Target: maximum atomic spin moment of VSbSe4 (P-6m2) equal to 1.02 μB, within 0.01 μB. The biaxial strain in the (0001) plane needed is found from PBE+D3(BJ) calculations in GPAW. The available settings are limited to -2, -1, 0, +1 and +2 %.

A first run at 0 % gives 0.94 μB.

Too low, but one run does not show which way to go. At +2 %, 1.01 μB is obtained.

This meets the target of 1.02 μB within the tolerance. No further runs were made.